**A target maximum zone-centre phonon frequency without LO shift among crystals that contain calcium**

Which of 15 crystals that contain calcium has a maximum zone-centre phonon frequency without LO shift of 930.55 cm⁻¹, within 30.00 cm⁻¹, is settled here by calculating the candidates one after another with PBEsol in the unnamed code. Each candidate's mean atomic mass is known in advance, as the following table shows.

| candidate | mean atomic mass (u) |
|---|---|
| CsCaF3 (cubic perovskite) | 46.00 |
| CaZnO2 (R-3m) | 34.36 |
| CaCdSi2O6 (C2/c) | 30.47 |
| CaNb2PbO6 (P4/mmm) | 52.91 |
| CaCu2Sn2 (I4/mmm) | 80.92 |
| Ca2ZrTiO6 (I4/m) | 31.52 |
| CaLiGa (P-6m2) | 38.91 |
| CaCu2P2 (I4/mmm) | 45.82 |
| CaLiSn (P-6m2) | 55.24 |
| CaCdSn2P4 (I-4) | 64.23 |
| CaH2 (fluorite) | 14.03 |
| Ca2AlAgTe4 (I-42m) | 90.68 |
| Ca3HgO4 (P4/mmm) | 48.10 |
| Ca3GaO (Pm-3m) | 41.19 |
| Ca3Ag3Sb2P (P-6) | 79.82 |

Within crystals that contain calcium, earlier results show that the maximum zone-centre phonon frequency without LO shift is mostly lower where the mean atomic mass is higher. This tendency guides the selection.

A first calculation for CaCu2P2 yields 377.19 cm⁻¹.

Next comes CaH2, chosen for its lower mean atomic mass of 14.03 u because the last result was too low, and it yields 935.83 cm⁻¹.

Here the tolerance is met, and this crystal is the one that was looked for.